Picking a crystal from crystals of space group Imm2 that contain nitrogen by its minimum optical phonon frequency

Among 13 crystals of space group Imm2 that contain nitrogen, we look for one with a minimum optical phonon frequency of 80.39 cm⁻¹, to within 5.00 cm⁻¹. Calculations use PET-OMat-S in UPET 0.3.1, one candidate per run.

From earlier calculations, the bulk modulus of each candidate is already known:

| candidate | bulk modulus (GPa) |
|---|---|
| ZrHfTiN3 | 248 |
| Ti3MoCN | 172 |
| HfNb2CN2 | 270 |
| Al5AsP3N | 90 |
| B7As2P3N2 | 170 |
| ZrHf4C2N3 | 241 |
| Sc2AlN3 | 150 |
| In7As2P3N2 | 65 |
| In5AsP3N | 63 |
| TaVN2 | 335 |
| ZrHfNbN3 | 258 |
| Hf2MoCN2 | 257 |
| HfWN2 | 301 |

We choose candidates with one rule in mind: in earlier results for crystals of space group Imm2 that contain nitrogen, those with a higher bulk modulus mostly had a higher minimum optical phonon frequency. We start with In7As2P3N2. Its minimum optical phonon frequency comes out as 35.51 cm⁻¹. The result is below the target, which points to a crystal with a higher bulk modulus. For Sc2AlN3, with a bulk modulus of 150 GPa, the value obtained is 178.09 cm⁻¹. Following a straight line through the last two points, we look for a bulk modulus near 92 GPa. That leads to Al5AsP3N (90 GPa), with a result of 81.82 cm⁻¹. This is the crystal we were looking for, so the search ends here.